At which pressure does the volume per atom of H5C9SClO (P-1) reach 9.36 Å³, within 0.10 Å³? Calculations with PET-MAD-S 1.6+D3(BJ) in UPET 0.3.1 answer this. The choice is limited to 0, 2, 4 and 8 GPa, since runs are possible only there.

The first run, at 8 GPa, gives 8.58 Å³.

2 GPa comes next and gives 9.92 Å³. It was chosen because the value so far is too low and pressure lowers the volume per atom.

Through the last two results, a straight line meets the target at about 4.5 GPa, so the next run is at 4 GPa. It gives 9.32 Å³.

That is close enough to 9.36 Å³. The search needed three runs in all.